Among 11 crystals that contain sulfur, we seek one whose minimum direct gap is 3.6 eV, to within 0.1 eV. Each candidate is calculated in turn with G0W0@LDA, using ABINIT. The structures on which these results rest had been relaxed with r2SCAN beforehand.

The table below gives the mean atomic mass of every candidate, which is known beforehand.

| candidate | structure | mean atomic mass (u) |
|---|---|---|
| AlCuS2 | P6_3/mmc | 39 |
| SrMgS2 | P4/mmm | 44 |
| SrS | rock salt | 60 |
| Cd3SeS2 | P3m1 | 80 |
| CaMgS2 | P4/mmm | 32 |
| Au2S | Pn-3m | 142 |
| LiAlS2 | P6_3/mmc | 25 |
| CdS | zinc blende | 72 |
| CsLi3S2 | P-3m1 | 36 |
| Zn3SeS2 | P3m1 | 57 |
| MgS | zinc blende | 28 |

The choice is guided by a tendency seen in earlier results for crystals that contain sulfur: a higher mean atomic mass mostly goes with a smaller minimum direct gap.

We begin with MgS, for which the calculation gives 5.0 eV. As the result is too high, we proceed to CdS, whose mean atomic mass of 72 u is higher. The calculation gives 2.1 eV. Assuming a straight-line relation between the last two results, we arrive at a mean atomic mass of about 49 u. Taking SrMgS2, at 44 u the nearest remaining, we find 2.9 eV. The result falls short of the target. We therefore turn to CaMgS2, whose mean atomic mass is lower at 32 u, and obtain 3.6 eV. This crystal is therefore the one sought, and the search ends here.